**Search over biaxial strain in the (0001) plane for a wanted mean nearest-neighbour distance of Fe2CoNi2 (R-3m)**

Calculations with MEAM in LAMMPS were used to find the biaxial strain in the (0001) plane at which Fe2CoNi2 (R-3m) has a mean nearest-neighbour distance of 2.5003 Å, within 0.0006 Å. No runs can be made at settings other than -0.75, 0, +0.75 and +1.5 %.

The first run, at +0.75 %, gave 2.5055 Å. It is known that stretching a crystal usually moves its atoms apart. With the current value too high, the search was therefore moved to −0.75 %, where 2.4950 Å was found.

The last two runs, joined by a straight line, reach the target at about +0.01 %. The run at 0 %, the nearest available setting, gave 2.5004 Å. With this result the target of 2.5003 Å is reached within the tolerance, and the search was ended after three runs.

All runs described above are listed below in the order in which they were made.

| strain (%) | mean nearest-neighbour distance (Å) |
|---|---|
| 0.75 | 2.5055 |
| −0.75 | 2.4950 |
| 0 | 2.5004 |